**Reaching a wanted volume per atom in SiGe5 (P3m1): a scan of the biaxial strain in the (11-20) plane**

Using MACE-MPA-0 in MACE 0.3.16, we search for the biaxial strain in the (11-20) plane that gives SiGe5 (P3m1) a volume per atom of 23.19 Å³, within 0.05 Å³. The choice is limited to 0, +0.75, +1.5 and +2.25 %, because runs were possible only at these settings.

At 0 %, the first calculation gives 22.79 Å³. Up to this point the value was too low. It is known that stretching a crystal usually gives it more volume, so the search moved to +0.75 % and obtained 23.03 Å³. A straight line through the last two runs reaches the target at about +1.25 %. The nearest available setting is +1.5 %, which gives 23.28 Å³. The target of 23.19 Å³ lies between the results for +0.75 % and +1.5 %, which are neighbours among the available settings. Neither result is within the tolerance, so the search found no matching setting. The nearest is +1.5 % at 23.28 Å³, and linear interpolation puts the target at about +1.23 %.